Which of the crystals of space group Cm has the wanted formation energy

The question is which of 15 crystals of space group Cm has a formation energy of -0.433 eV/atom to within 0.050 eV/atom. The formation energy is obtained candidate by candidate from PBE+D3(BJ) calculations in SIESTA 5.4.2.

What we know beforehand is the mean atomic mass of every candidate, listed here:

```
candidate      mean atomic mass (u)
MgZn3O4                          36
AlGaInSe2S                       67
Al8SbP7                          35
AlGa2In3Se4S2                    74
InSb3Te4Se2                     115
Ga5InAs5P                        72
Cd3TeSeS                         96
ZnIn2Te3Se                      108
Al3In3Se4S2                      67
MgZn6CdO8                        41
Si2SeS3                          39
Al3Ga3Sb4As2                     77
GeSnSe3S                         77
AlGa7SbP7                        53
Al3GaTeSe3                       64
```

Earlier results for crystals of space group Cm show that those with a higher mean atomic mass mostly have a higher formation energy, and we use this to guide the choice of the next candidate. Beginning with InSb3Te4Se2, we find a formation energy of -0.202 eV/atom. That is too high, so the next candidate should have a lower mean atomic mass: ZnIn2Te3Se, with 108 u, which gives -0.346 eV/atom. On a straight line through the last two points, the target corresponds to a mean atomic mass of about 104 u. We therefore take Cd3TeSeS, whose mean atomic mass of 96 u is the closest left, and obtain -0.504 eV/atom. After three runs, the search stops without finding the crystal it was meant to find. The rule behind the search and the values obtained so far place the wanted mean atomic mass between 96 u and 108 u, but no remaining candidate has a mean atomic mass in that range. Of the crystals computed, Cd3TeSeS came closest, with -0.504 eV/atom.